**Choosing the biaxial strain in the (001) plane at which Ta3V3B8 (Cm) attains a required volume per atom**

We want the biaxial strain in the (001) plane at which Ta3V3B8 (Cm) has a volume per atom of 9.19 Å³, within 0.02 Å³. To find it, runs are made with PBEsol in VASP. Only the settings -3.6, -2.4, -1.2 and 0 % are available for calculation.

Starting at 0 %, we obtain 9.34 Å³. The value so far is too high. Since stretching a crystal usually gives it more volume, the next setting to try is -2.4 %, which gives 9.05 Å³.

From the last two runs, a linear estimate places the target near -1.2 %. The run at -1.2 %, the nearest available, yields 9.19 Å³. That is close enough to the target to count, and the search ends here.

Below, the runs just described are listed in the order in which they took place.

```
strain (%)  volume per atom (Å³)
0                           9.34
-2.4                        9.05
-1.2                        9.19
```